The question was at which strain along [11-20] under uniaxial stress the volume per atom of BN (R3m) comes to 8.583 Å³, within 0.010 Å³. We answered it with LDA calculations in SIESTA 5.4.2. No setting other than -2, -1, 0, +1 and +2 % is accessible to the calculations.

The starting point was 0 %, which gave 8.459 Å³. So far the result is too low. It is known that stretching a crystal usually gives it more volume. The search therefore moves to +1 %. There the value is 8.522 Å³. The last two runs define a straight line that meets the target at roughly +2.0 %. The nearest setting we could use was +2 %, and it gave 8.585 Å³. This lies within the tolerance of the target value. No further runs are needed.